The pressure is sought at which the lattice parameter a of PtMo3 (Pm-3n) comes to 4.905 Å (tolerance 0.005 Å). Method: AM05 in SIESTA. The search is restricted to the settings 0, 5, 10 and 20 GPa.

Start at 0 GPa, which gives 4.954 Å. Value too high. Since pressure usually shortens the lattice parameters, next: 5 GPa, giving 4.927 Å. Drawing a straight line through the last two results gives roughly 9.1 GPa. The closest setting, 10 GPa, yields 4.902 Å. The result is close enough to 4.905 Å, so the search is complete after three runs.

The table lists every run above in order of execution.

```
pressure (GPa),a (Å)
0,4.954
5,4.927
10,4.902
```